**Search for a given maximum zone-centre phonon frequency without LO shift among crystals of two elements**

Among 12 crystals of two elements, one is sought whose maximum zone-centre phonon frequency without LO shift equals 113.57 cm⁻¹, to within 20.00 cm⁻¹. Candidates are calculated one after another with GAM, using VASP 6.6.1.

Previous calculations have established the mean nearest-neighbour distance of each candidate, and these values are summarized in the table.

```
candidate  structure  mean nearest-neighbour distance (Å)
TaPt2         I4/mmm                               2.7654
Pt2Mo         I4/mmm                               2.7446
Y2O3           P-3m1                               2.2870
PtSi2       fluorite                               2.4765
Sc2S3           C2/m                               2.5169
TaPt       CsCl type                               2.8085
VGa             Cmcm                               2.5381
RuO2          rutile                               1.9678
Pt2W          I4/mmm                               2.7412
Sc2Se3          C2/m                               2.6680
MgO2            Pa-3                               1.6903
NbPt       CsCl type                               2.8155
```

The choice of candidates rests on earlier findings for crystals of two elements, according to which their mean nearest-neighbour distances and maximum zone-centre phonon frequencies without LO shift mostly vary in opposite directions.

The first calculation concerns TaPt2 and yields a maximum zone-centre phonon frequency without LO shift of 175.10 cm⁻¹.

Because this value is above the target, the next calculation concerns NbPt, whose mean nearest-neighbour distance is larger, at 2.8155 Å. It returns 116.89 cm⁻¹.

The value lies within the tolerance of the target, and the crystal sought has been identified after two runs.